Which of 10 crystals that contain strontium has a Debye temperature of 453.55 K, within 10.00 K? We calculate the Debye temperature with PET-OMat-S in UPET, one candidate at a time. First, the mean nearest-neighbour distance of every candidate. Earlier calculations give these values:

```
candidate         structure  mean nearest-neighbour distance (Å)
SrPdPt                P-4m2                                 2.94
SrTiO3     cubic perovskite                                 2.13
Sr2GaBiO6             Fm-3m                                 2.18
SrMnPb2              I4/mmm                                 3.09
SrZn3Ga                I4mm                                 2.75
SrSi2                P4_332                                 2.69
Ba2SrSi6              P-3m1                                 2.72
SrAlPt                P-6m2                                 2.80
Sr2HfCrO6            P4/mmm                                 2.12
SrGaAg2                R-3m                                 2.87
```

Earlier results give us a rule of thumb for crystals that contain strontium. When the mean nearest-neighbour distance is larger, the Debye temperature is mostly lower. This guides which candidate we try.

We start with Ba2SrSi6. The result is 339.58 K. Too low. The next candidate should have a smaller mean nearest-neighbour distance. We choose SrSi2, whose mean nearest-neighbour distance is 2.69 Å, and get 344.69 K. That is too low. So next we pick a crystal with a smaller mean nearest-neighbour distance: Sr2GaBiO6, at 2.18 Å. It gives 447.53 K. That is close enough to 453.55 K. This crystal is the one we wanted.